Using SIESTA with PBE, the ionisation energy is calculated for candidates from 11 films with (100) faces, one at a time, until one reaches 4.94 eV within 0.10 eV. The band gap of each candidate is known from earlier calculations and is listed below.

<table>
<tr><th>candidate</th><th>crystal structure</th><th>film</th><th>band gap (eV)</th></tr>
<tr><td>GeO2(100)</td><td>P4_12_12</td><td>7.5 Å</td><td>2.1</td></tr>
<tr><td>NbVO5(100)</td><td>Pmn2_1</td><td>9.3 Å</td><td>1.7</td></tr>
<tr><td>InTe(100)</td><td>I4/mcm</td><td>4.3 Å</td><td>0.7</td></tr>
<tr><td>HfO2(100)</td><td>P4_2/nmc</td><td>3.6 Å</td><td>3.9</td></tr>
<tr><td>MgSiN2(100)</td><td>Pna2_1</td><td>8.0 Å</td><td>2.1</td></tr>
<tr><td>Al2O3(100)</td><td>–</td><td>12 Å, Al at the surface</td><td>4.2</td></tr>
<tr><td>Y2ScInN4(100)</td><td>I-4m2</td><td>12.0 Å</td><td>1.1</td></tr>
<tr><td>Sc5InN6(100)</td><td>C2/m</td><td>9.6 Å</td><td>0.6</td></tr>
<tr><td>SiGe(100)</td><td>Pmna</td><td>4.0 Å, H-capped</td><td>2.1</td></tr>
<tr><td>HfTiO4(100)</td><td>Pmma</td><td>7.8 Å</td><td>2.3</td></tr>
<tr><td>Al2SbAs(100)</td><td>P-4m2</td><td>14.8 Å</td><td>0.5</td></tr>
</table>

In earlier work on films with (100) faces, those with a larger band gap were mostly found to have a higher ionisation energy. Candidates are picked with this in mind. The first candidate is Al2O3(100), whose ionisation energy comes out at 6.98 eV. This is too high, so a crystal with a smaller band gap comes next: HfTiO4(100), whose band gap is 2.3 eV. It gives 6.60 eV. With the value above the target, a candidate with a smaller band gap is needed, and InTe(100) (0.7 eV) gives 4.88 eV. The answer is InTe(100), with 4.88 eV, found after three runs.